Runs with EAM in LAMMPS 22 Jul 2025 determine at which biaxial strain in the (0001) plane the maximum zone-centre phonon frequency without LO shift of W2Mo (CdI2 type) equals 255 cm⁻¹, within 2 cm⁻¹. The search is limited to the settings -1.5, 0, +1.5 and +3 %.

A first run at +1.5 % returns 233 cm⁻¹. The value lies below the target. A single run gives no direction, so we try -1.5 % next and obtain 255 cm⁻¹. The result matches the target of 255 cm⁻¹ within the tolerance, and the search stops after two runs.